I ask which of 9 films that contain arsenic has an electron affinity of 4.391 eV, within 0.020 eV, and calculate the electron affinity one candidate at a time with PBE+D3(BJ) in CP2K. For the crystal structures, I relied on a prior relaxation performed with PBE.

I start from the band gap values of the candidates, known from earlier calculations and collected in the following table.

```
candidate,crystal structure,film,band gap (eV)
GaInSbAs(11-20),R3m,8.8 Å,0.74
Al2In3Sb3As2(100),Imm2,8.9 Å,0.74
Ga4CdAs4Se(11-20),R3m,8.2 Å,1.15
Ga3AlAs4(010),Cm,10.2 Å,1.27
GaInAsN(11-20),P3m1,5.7 Å,0.42
TlAs(110),–,"9 Å, As at the surface",0.28
InAs(11-20),wurtzite,8.7 Å,1.03
Al3SbAsP(010),Imm2,8.2 Å,0.74
AlGa2SbAs2(100),I-4m2,8.4 Å,0.80
```

I guide the selection by a trend seen in earlier results for films that contain arsenic: a larger band gap mostly comes with a smaller electron affinity.

I begin with GaInSbAs(11-20) and find an electron affinity of 3.909 eV. Since the value is too low, the next candidate should have a smaller band gap. I take TlAs(110) (0.28 eV), which yields 4.388 eV. This crystal is the one sought, as its value is close enough to 4.391 eV to meet the tolerance.